The minimum direct gap of Cs2Pb2I3Cl3 (P-4m2) is to be brought to 2.35 eV, within 0.03 eV, by adjusting the pressure. Each setting is calculated with HSE06 using VASP 6.6.1. The geometries were taken from an earlier relaxation with PBE. Calculations are available only at the following settings: 0, 1.5, 3 and 6 GPa.

The search begins at 0 GPa, which gives 2.60 eV. The first run was made at a setting at one end of the range, and its value was too high, so only settings on one side remain. The next run therefore uses 1.5 GPa, which gives 2.47 eV. A linear estimate from the last two runs puts the target at about 2.9 GPa. The closest setting available is 3 GPa, and it gives 2.33 eV. As this falls within the tolerance, the search is complete.